# Tuning the mean nearest-neighbour distance of Hf2GeSnO6 (single layer) through the biaxial strain in its plane

This search concerns Hf2GeSnO6 (single layer). We want its mean nearest-neighbour distance to come to 2.0478 Å, within 0.0006 Å, by choosing the biaxial strain in its plane. Each setting is calculated with PBEsol in VASP. Settings in between cannot be run. The allowed settings are 0, +0.5, +1 and +1.5 %.

The first run is at 0 %. It gives 2.0443 Å. The result so far is too low. We know that stretching a crystal usually moves its atoms apart. So the next run uses +0.5 %. It gives 2.0482 Å.

The result agrees with 2.0478 Å within the tolerance. The search ends after two runs. Interpolation gives a finer answer. Exactly 2.0478 Å would need about +0.449 %.